### Identifying a crystal of suitable ionisation energy among films that contain oxygen

Which of 10 films that contain oxygen has an ionisation energy of 5.20 eV, within 0.10 eV? The ionisation energy is calculated with PBE+D4 in VASP 6.6.1 for one candidate at a time. Structural relaxation preceded these calculations and was performed with PBEsol. The band gap of the candidates, as obtained in earlier calculations, is summarised in the following table.

```
candidate              crystal structure                    film  band gap (eV)
Al2O3(100)                          C2/m                  11.5 Å            4.4
SiO2(0001)                        P3_221                   7.3 Å            3.6
K3Ca3Se2C3O7F3(11-20)                  –  8 Å, Se at the surface            2.8
Bi2O3(010)                        P2_1/c                   4.0 Å            3.1
Bi2TeO2(101)                      I4/mmm                  11.4 Å            0.6
K3Ca3C3S2O7F3(11-20)                   –   8 Å, S at the surface            3.4
KCaCO3F(11-20)                         –   8 Å, O at the surface            3.9
Si2N2O(110)                       Cmc2_1                  18.8 Å            3.8
CO2(001)                        P4_12_12                   4.2 Å            5.4
In2O3(110)                          C2/m                  12.7 Å            1.0
```

For films that contain oxygen, earlier results indicate that the band gap and the ionisation energy mostly rise together: a larger band gap tends to accompany a higher ionisation energy. The choice of candidates follows this. Starting with K3Ca3C3S2O7F3(11-20), the ionisation energy is found to be 5.53 eV. Because the result is too high, Bi2O3(010) is calculated next. Its band gap of 3.1 eV is smaller, and it yields 5.26 eV. This is the crystal that was looked for, and the search ends.